The aim was to identify which of 12 crystals of two elements had a refractive index of 1.73 within 0.05. Candidates were calculated one after the other with r2SCAN+D3(BJ)-ATM in the unnamed code.

Prior calculations supplied the minimum direct gap for the candidates, which is tabulated as follows.

| candidate | structure | minimum direct gap (eV) |
|---|---|---|
| Li2O | antifluorite | 6.35 |
| BP | zinc blende | 3.62 |
| HgO | P3_221 | 1.81 |
| NaH | rock salt | 5.33 |
| BSb | zinc blende | 2.94 |
| ZnS | zinc blende | 2.75 |
| C5Br4 | P2_1/c | 2.09 |
| SrO | rock salt | 3.87 |
| MgS | P6_3mc | 4.21 |
| Nb2O5 | C2/m | 3.36 |
| ZnCl2 | R-3m | 5.10 |
| TiO2 | Fd-3m | 3.80 |

Previous results on crystals of two elements showed the minimum direct gap and the refractive index mostly moving in opposite directions, those with a larger minimum direct gap having a lower refractive index. This guided the search.

First, 1.88 was obtained for SrO. Since the value exceeded the target, the next candidate was chosen with a larger minimum direct gap. The calculation for ZnCl2 (5.10 eV) yielded 1.83. As the result was too high, NaH followed, with a larger minimum direct gap of 5.33 eV. It gave 1.70. This crystal was accordingly the one sought, and no further candidates were examined after three runs.